Here we search for the strain along [0001] under uniaxial stress that gives ZrMoN2 (P-3m1) a transverse strain of 0.41 %, within 0.08 %, using PET-OMat-S in UPET. The choice is limited to -2, -1, +1 and +2 %, the only settings at which runs can be made.

The search begins at -2 %, which gives 0.92 %.
The current value is too high. Since a crystal that is stretched in one direction usually shrinks across it, we choose +1 %, and the result is -0.39 %.
Draw a straight line through the last two results: it hits the target near -0.8 %. The nearest setting we can use is -1 %, and it gives 0.45 %.
So the answer is -1 %, where the result is 0.45 %. That took three runs.